Using PBEsol in Quantum ESPRESSO, runs at several settings of the biaxial strain in the (0001) plane are made until the minimum direct gap of SiC (P3m1) lies within 0.020 eV of 2.208 eV. The available settings are limited to -1.5, -0.75, 0, +0.75 and +1.5 %.

A first calculation at 0 % gives 2.147 eV. The value is below the target. Since a single run gives no direction, a second run follows at -0.75 %, with 2.064 eV. From a linear estimate through the last two points, the target lies at about +0.55 %. The run at the nearest available setting, +0.75 %, gives 2.220 eV. With this result inside the tolerance, the search is complete after three runs.